### Search among titanium vacancies for a chosen defect formation energy

This entry searches 14 titanium vacancies for a defect formation energy of 14.382 eV, within 0.500 eV. Each candidate is calculated in turn with MACE-MPA-0 in MACE. For each candidate, the outward shift of the neighbours is known from earlier calculations. The values follow.

| candidate | crystal structure | defect | mean outward shift of neighbours (Å) |
|---|---|---|---|
| MgTiO3 | C2/m | Ti vacancy, cell of 29 atoms | 0.2 |
| Ti2CN | P4/mmm | Ti vacancy (next to 4 C and 2 N), cell of 31 atoms | 0.0 |
| Ti5P4C | R-3m | Ti vacancy (site 3 of 3), cell of 29 atoms | 0.0 |
| TiCoNiSi6 | P3m1 | Ti vacancy, cell of 35 atoms | -0.1 |
| TiSiN2O | P2_1 | Ti vacancy, cell of 29 atoms | 0.3 |
| ScTiH4 | R-3m | Ti vacancy, cell of 23 atoms | 0.1 |
| SrTiO3 | I4/mcm | Ti vacancy, cell of 39 atoms | 0.1 |
| Ti | fcc | Ti vacancy, cell of 35 atoms | 0.0 |
| Ti4Si7Ge | C2 | Ti vacancy (site 3 of 3), cell of 23 atoms | -0.1 |
| Ti4PbP6O24 | R-3 | Ti vacancy (site 2 of 2), cell of 34 atoms | 0.3 |
| TiVC2 | P4/mmm | Ti vacancy, cell of 31 atoms | 0.0 |
| Mg2TiSiO6 | R3 | Ti vacancy, cell of 39 atoms | 0.2 |
| Ti2SiGeO8 | Immm | Ti vacancy, cell of 35 atoms | 0.1 |
| Ti2W3CN4 | P3m1 | Ti vacancy (site 1 of 2), cell of 39 atoms | 0.1 |

Among titanium vacancies, those with a larger outward shift of the neighbours mostly have a higher defect formation energy. The search uses this as a guide.

The first run is for the Ti vacancy in Ti4Si7Ge. Its defect formation energy is 3.392 eV.

This is too low. A crystal with a larger outward shift of the neighbours is next: the Ti vacancy in Mg2TiSiO6, with 0.2 Å. It gives 14.353 eV.

That is close enough to 14.382 eV. This crystal is the one looked for.